Finding a crystal with a chosen effective electron mass among crystals of two elements

This entry searches 11 crystals of two elements for an effective electron mass of 1.404 mₑ. A deviation of 0.050 mₑ is accepted. Each candidate is calculated in turn with r2SCAN in VASP 6.6.1.

Each candidate has a band gap from earlier calculations. These values are collected in the table.

```
candidate            band gap (eV)
V2O5 (P2_1/c)                  1.9
Si3Ge2 (R3m)                   0.6
MgTe2 (Pa-3)                   1.4
SnO2 (Pccn)                    1.2
Li3As (P6_3/mmc)               1.0
GeSe2 (P6_222)                 0.4
Sc2O3 (Pbcn)                   4.1
SrO2 (I4/mmm)                  3.5
HfO2 (C2/m)                    5.5
Be2C (antifluorite)            1.5
MgO (P6_3mc)                   4.3
```

Among crystals of two elements, a larger band gap mostly goes with a larger effective electron mass. This rule comes from earlier results. It is used to pick the next candidate.

First, SnO2 is calculated. It gives 0.216 mₑ. This is below the target. The next candidate should have a larger band gap. The choice is Sc2O3 (4.1 eV), which gives 1.418 mₑ. This crystal meets the target of 1.404 mₑ. The search ends here.